The biaxial strain in the (100) plane at which Sr2SnO4 (I4/mmm) attains a specified minimum direct gap

At which biaxial strain in the (100) plane does the minimum direct gap of Sr2SnO4 (I4/mmm) reach 3.307 eV, within 0.030 eV? This is determined here through PBE+D3 calculations in SIESTA. The geometries were not optimised in these runs but taken from relaxations performed with PBEsol. Only the settings -2, -1, 0, +1 and +2 % are accessible to the calculations.

At +2 %, the initial calculation yields 2.895 eV. An extreme setting was used for the first run, and the resulting value fell short of the target. The remaining settings all lie on one side of it. Of these, +1 % came next and gave 3.040 eV.

A linear estimate from the last two results places the target near -0.8 %. At -1 %, the closest setting available, the value is 3.316 eV. The value is sufficiently close to the target of 3.307 eV, and the search is complete after three runs.